Which pressure gives LiCu4As2P (P4/mmm) the mean nearest-neighbour distance we want?

Calculations with PBEsol, run in GPAW, are used here to find the pressure that brings the mean nearest-neighbour distance of LiCu4As2P (P4/mmm) to 2.298 Å within 0.005 Å. The calculations can only be run at a fixed set of settings: 0, 4, 8, 12 and 16 GPa.

A first calculation is made at 0 GPa. It returns 2.367 Å.

The result so far is too high, and physics points the way: pressure usually brings the atoms closer together. Moving accordingly to 8 GPa gives 2.325 Å.

The last two points, joined by a straight line, suggest about 13.1 GPa. Taking the nearest setting, 12 GPa, the result is 2.297 Å.

With that, the target of 2.298 Å is met within the tolerance after three runs.

Laid out in order, the runs described above look like this.

```
pressure (GPa)  mean nearest-neighbour distance (Å)
0                                             2.367
8                                             2.325
12                                            2.297
```